Identification of a crystal with a given effective hole mass from among crystals that contain yttrium

Using PBE in CP2K, the effective hole mass is calculated for one candidate after another, in order to find which of 13 crystals that contain yttrium reaches 1.9 mₑ within 0.1 mₑ.

The table below lists the minimum direct gap of each candidate, as obtained in earlier calculations.

| candidate | minimum direct gap (eV) |
|---|---|
| LiYSeO (P3m1) | 1.86 |
| YAl3N4 (C2/m) | 1.88 |
| LuYTa2O8 (C2) | 4.15 |
| Y2Te2O (P-6m2) | 0.88 |
| Y3Al2GaO9 (P-3m1) | 3.13 |
| Ca2YInTe5 (P2_1) | 0.89 |
| YSc2InN4 (R3m) | 1.57 |
| YGa2InO6 (P-3m1) | 1.91 |
| YV2BiO8 (I-4) | 2.47 |
| YSc3Al2N6 (Cm) | 0.73 |
| YGa6InN8 (P-42m) | 1.26 |
| KYTi2O6 (Amm2) | 2.80 |
| Y2GaN3 (I4/mmm) | 0.84 |

The choice is guided by earlier results for crystals that contain yttrium: where the minimum direct gap is larger, the effective hole mass is mostly larger as well.

The search begins with Y2Te2O. Its effective hole mass is calculated to be 0.6 mₑ. The result lies below the target. The next choice is therefore Y3Al2GaO9, whose minimum direct gap of 3.13 eV is larger. Its result is 0.8 mₑ. The value is too low. Taking LuYTa2O8 next, whose minimum direct gap is 4.15 eV and thus larger, gives 1.9 mₑ. As this agrees with the target value of 1.9 mₑ within the tolerance, this crystal is the one sought.